We search among 12 crystals of three elements for one whose band gap equals 2.450 eV to within 0.100 eV. Each candidate is calculated in turn, using M06 in VASP. Before these calculations, the crystal structures had been relaxed with a different method, namely r2SCAN. The following table gives the known mean atomic mass of each candidate.

| candidate | mean atomic mass (u) |
|---|---|
| Be4Te3Se (P-4m2) | 62.23 |
| Ba2AuAs (Heusler) | 136.64 |
| ScAuGe (half-Heusler) | 104.85 |
| CuPN2 (I-42d) | 30.63 |
| Al2BP3 (P3m1) | 26.28 |
| Ca2AuAs (Heusler) | 88.01 |
| AgPN2 (I-42d) | 41.71 |
| Sr2AuAs (Heusler) | 111.78 |
| NaPN2 (I-42d) | 20.49 |
| Al3Ga2Sb5 (I-4m2) | 82.92 |
| Al3Ga2P5 (I-4m2) | 37.53 |
| MgHg2Te3 (P3m1) | 134.71 |

Since earlier results for crystals of three elements show that a higher mean atomic mass mostly goes with a smaller band gap, the mean atomic mass of each candidate serves as a guide in choosing which one to try. For the first candidate, AgPN2, the band gap is found to be 4.212 eV. Since the value lies above the target, we turn to a crystal with a higher mean atomic mass, namely Al3Ga2Sb5 with 82.92 u, and obtain 1.646 eV. If the last two results are joined by a straight line, the target falls at a mean atomic mass of about 70.01 u. The nearest candidate still available is Be4Te3Se, at 62.23 u, with a result of 3.508 eV. The results gathered so far, read alongside the rule that steered the search, point to a mean atomic mass somewhere between 62.23 u and 82.92 u for the crystal we are looking for. None of the remaining candidates lies in that range, so the search stops here. Of all the crystals computed, Al3Ga2Sb5 came nearest, at 1.646 eV.